The aim is to find the biaxial strain in the (0001) plane for which SnSb2Te4 (R-3m) has a minimum optical phonon frequency of 25.11 cm⁻¹, to within 0.50 cm⁻¹. Calculations with r2SCAN+rVV10, carried out in VASP 6.6.1, serve this purpose. The set of permitted settings comprises -2.4, -1.2, 0, +1.2 and +2.4 % and nothing beyond these.

A first calculation is carried out at +1.2 % and returns 32.95 cm⁻¹.

The result lies above the target. Since one run alone does not show which way to go, a further calculation follows at +2.4 %. It yields 24.80 cm⁻¹.

The result is therefore close enough to the target of 25.11 cm⁻¹, and the search ends after two runs.

The exact target of 25.11 cm⁻¹ would, according to interpolation between the runs, be attained at about +2.35 %.